The target is a band gap of 8.81 eV for SiO2 (I-42d), with a tolerance of 0.02 eV. The setting varied is biaxial strain in the (110) plane. Each run is a G0W0@PBE calculation in VASP 6.6.1. The crystal structures had been relaxed with HSE06 before these calculations. The settings that can be computed are 0, +1.5, +3 and +4.5 %.

The first run, at +3 %, gives 8.67 eV. Too low. A single run cannot show the direction, so +1.5 % is tried next. It gives 8.82 eV. That is within the allowed distance from 8.81 eV. The search is complete.